This search looks for the biaxial strain in the (0001) plane that gives CuCl (wurtzite) a strain normal to the plane of 0.539 %, allowing 0.100 %. All runs are done in VASP with PBE. For this search, runs are limited to -1, -0.5, +0.5 and +1 %.

At +0.5 %, the first calculation yields -0.506 %. So far the result is too low. It is known that a crystal that is stretched in a plane usually gets thinner across it. The next setting is therefore -0.5 %, and it yields 0.499 %. This is within the tolerance of the target, and the search stops after two runs.